Calculations with LDA in CP2K 2026.2 are used to identify which of 13 zinc-doped crystals has a substitution energy of 1.7 eV, to within 0.2 eV. They are done one candidate at a time. The distance to the site's neighbours of each candidate is known from earlier calculations and is listed in the following table.

```
candidate,crystal structure,defect,mean distance to neighbours (Å)
Al4TeSeS2,P3m1,"Zn-doped, cell of 32 atoms",2.39
CoNi3Si8,Pmmm,"Zn-doped, cell of 24 atoms",2.43
CdSiP2,I-42d,"Zn-doped, cell of 32 atoms",2.31
AlGaPN,Pmm2,"Zn-doped, cell of 32 atoms",2.19
BiSb5Te6Se3,Cm,"Zn-doped, cell of 30 atoms",2.88
BSb,zinc blende,"Zn-doped, cell of 54 atoms",2.43
AlGaBiAs,R3m,"Zn-doped, cell of 28 atoms",2.55
GaAl3N4,Pm,"Zn-doped, cell of 32 atoms",1.98
NaAlSi,P4/nmm,"Zn-doped, cell of 24 atoms",2.55
CdSnS3,R32,"Zn-doped, cell of 40 atoms",2.57
Al2Ga3As2P3,R3m,"Zn-doped, cell of 30 atoms",2.39
AlGaAsP,Pmm2,"Zn-doped, cell of 32 atoms",2.37
CaF2,fluorite,"Zn-doped, cell of 24 atoms",2.23
```

The choice is guided by earlier results for zinc-doped crystals, which show that those with a larger distance to the site's neighbours mostly have a lower substitution energy. We begin with Zn-doped CdSnS3, which gives -0.2 eV. The value is below the target, which points to a smaller distance to the site's neighbours. Accordingly, Zn-doped AlGaAsP (distance to the site's neighbours 2.37 Å) is calculated and gives 1.2 eV. From the last two results, a linear estimate places the target near a distance to the site's neighbours of 2.30 Å. Zn-doped CdSiP2, with 2.31 Å, is the nearest candidate left and gives 1.8 eV. This crystal is therefore the one that was sought, and the search ends here.